For ZrTiSn2S8 (single layer), the ionisation energy depends on the biaxial strain in its plane. The aim is to find the setting that gives 7.228 eV within a tolerance of 0.010 eV, and HSEsol calculations in VASP are used for this. The geometries were taken from an earlier relaxation carried out with PBEsol. Only a limited set of settings is available for the calculations, namely 0, +0.75, +1.5 and +3 %.

At 0 %, the calculation yields 7.195 eV.

The value from the first run, made at a limiting setting, is too low. The search is thus confined to one side, and +0.75 % is tried next, giving 7.254 eV.

The target 7.228 eV lies between the results for the neighbouring settings 0 % and +0.75 %, but neither result falls within the tolerance. The closest is obtained with +0.75 %, namely 7.254 eV. A straight line between the two results reaches the target at about +0.42 %.